Search for a given formation energy in crystals that contain tungsten

One candidate at a time, PBE+D3(BJ) runs in GPAW look for a crystal among 10 crystals that contain tungsten with a formation energy of -0.77 eV/atom, within 0.04 eV/atom. Each candidate's mean atomic mass is known beforehand and listed below.

```json
[
  {"candidate": "Ta3WSeS7", "structure": "P3m1", "mean atomic mass (u)": 85.84},
  {"candidate": "Re2WSnTe8", "structure": "Pm", "mean atomic mass (u)": 141.31},
  {"candidate": "VWTeS3", "structure": "Pmn2_1", "mean atomic mass (u)": 76.43},
  {"candidate": "WMoP2F2", "structure": "P-6m2", "mean atomic mass (u)": 63.29},
  {"candidate": "ReW2MoS8", "structure": "Cm", "mean atomic mass (u)": 75.53},
  {"candidate": "NbWMo2S8", "structure": "P-6m2", "mean atomic mass (u)": 60.43},
  {"candidate": "WSeS", "structure": "Pm", "mean atomic mass (u)": 98.29},
  {"candidate": "ReW3Se8", "structure": "Pmm2", "mean atomic mass (u)": 114.12},
  {"candidate": "PtWTeS3", "structure": "P3m1", "mean atomic mass (u)": 100.45},
  {"candidate": "NbW3Te4S4", "structure": "Pm", "mean atomic mass (u)": 106.92}
]
```

Earlier results for crystals that contain tungsten show that a higher mean atomic mass mostly goes with a higher formation energy, which guides the choice.

NbW3Te4S4 comes first. Its formation energy is -0.55 eV/atom. The result is too high. Next comes Ta3WSeS7, whose mean atomic mass is lower (85.84 u). It gives -1.07 eV/atom. A straight line through the two latest results reaches the target at a mean atomic mass of about 98.00 u. Next is WSeS, the closest left at 98.29 u, giving -0.76 eV/atom. With -0.76 eV/atom, WSeS meets the target of -0.77 eV/atom after three runs.